For TaNbCN (Pmm2), the question is which strain along [010] under uniaxial stress yields a Fermi velocity of 3.61 ×10⁵ m/s, within 0.01 ×10⁵ m/s. The answer is sought through PBE calculations performed with CP2K. The admissible settings are limited to 0, +1, +2 and +3 %.

The first run, at 0 %, gives 3.66 ×10⁵ m/s.

An extreme setting was used for the first run, and the resulting value exceeded the target. The remaining settings all lie on one side of it. Of these, +2 % came next and gave 3.61 ×10⁵ m/s. This meets the target within the tolerance. The search concludes after two runs.